Selecting from crystals that contain calcium by density

The task is to find, among 12 crystals that contain calcium, one whose density equals 2.557 g/cm³ within 0.100 g/cm³. Calculations with PBEsol+D3 in GPAW are done one candidate at a time.

Each candidate is listed with its mean atomic mass, which is known beforehand.

```
candidate    structure  mean atomic mass (u)
CaSnO3             R-3                  41.4
SrCaSn2O6       P4/mmm                  46.1
CaCuAs        P6_3/mmc                  59.5
CaSO4            F-43m                  22.7
CaAl2      cubic Laves                  31.3
Ca3SnO           Pm-3m                  51.0
CaCdSn2O6           R3                  48.6
BaCaSn2O6       P4/mmm                  51.1
Ca6GeSnO2        Fm-3m                  46.4
CaCuP         P6_3/mmc                  44.9
CaLi2GeO4        I-42m                  23.8
CaHF            P4/nmm                  20.0
```

We draw on earlier results for crystals that contain calcium. In these, a higher mean atomic mass usually comes with a higher density. The search is guided accordingly. First, CaLi2GeO4 is calculated. Its density is 3.687 g/cm³. Too high. We move to a lower mean atomic mass and select CaHF, with 20.0 u. There the value is 2.573 g/cm³. The result matches the target of 2.557 g/cm³. This crystal is the one sought.